Here is how I searched the 10 crystals that contain bromine for one with an effective electron mass of 0.35 mₑ, to within 0.01 mₑ. Each effective electron mass was calculated separately with PBEsol in Quantum ESPRESSO. The following table gives the band gap of all the candidates, as found in earlier calculations.

| candidate | structure | band gap (eV) |
|---|---|---|
| Cs2IBr | Heusler | 4.13 |
| Cs4I3Br | Im-3m | 3.89 |
| RbCdBr3 | cubic perovskite | 0.67 |
| Sr3AsBr3 | Pm-3m | 1.38 |
| Mg3Br4F2 | I4/mmm | 3.31 |
| LiAg2Br3 | Cmmm | 0.73 |
| CsRbCd2Br6 | Fm-3m | 0.66 |
| RbK5Br6 | C2/m | 4.33 |
| Cs2NaYBr6 | Fm-3m | 4.18 |
| Cs2AlInBr4Cl2 | I4/mmm | 1.98 |

Among crystals that contain bromine, a larger band gap has mostly gone with a larger effective electron mass in earlier results, which helped decide which candidate to try. My first choice was RbCdBr3, and its effective electron mass turned out to be 0.15 mₑ. Since the result was below the target, I moved to Cs2AlInBr4Cl2, with a larger band gap of 1.98 eV, and got 0.35 mₑ. That makes this crystal the one being looked for, and the search stops here.